**Crystals of three elements screened for a given band gap**

Sought is a crystal among 8 crystals of three elements whose band gap is 3.84 eV (within 0.05 eV). Candidates are calculated one after the other with optB88-vdW, using VASP 6.6.1. Prior to these calculations, the structures were relaxed with PBE. The table below gives the known mean atomic mass of every candidate.

| candidate | structure | mean atomic mass (u) |
|---|---|---|
| Ni4Si3Ge | Pm | 49.0 |
| KAlH4 | I-4m2 | 11.7 |
| MgIrSb2 | R3m | 115.0 |
| TaSbO5 | Cmcm | 54.7 |
| TiRuO3 | R3c | 39.4 |
| Al7Sb3As4 | R3m | 61.0 |
| Al5AgS8 | F-43m | 35.7 |
| Cr3Ga2W3 | Pmm2 | 105.9 |

Earlier results for crystals of three elements show that those with a higher mean atomic mass mostly have a smaller band gap. This was used to guide the choice of candidates.

First, Cr3Ga2W3 is tried, giving 0.00 eV.

Too low a value is found, so the search moves to a lower mean atomic mass. For KAlH4, with 11.7 u, 3.83 eV is obtained.

The target of 3.84 eV is met by KAlH4, with 3.83 eV. Two runs were needed.